The band gap of Be4Te3Se (P-4m2) is to be brought to 2.28 eV, within 0.01 eV. The required pressure is found by runs with mBEEF, done in VASP. The runs are limited to 0, 2, 4 and 6 GPa.

The first run is made at 0 GPa. It gives 2.52 eV.
Too high a value was returned by the first run. That run had been made at an extreme setting. For this reason the remaining candidates all lie on one side, and 4 GPa is taken next. The result is 2.36 eV.
A straight line through the last two results points to about 6.0 GPa. The closest available setting, 6 GPa, gives 2.28 eV.
This is within the tolerance, and the search ends.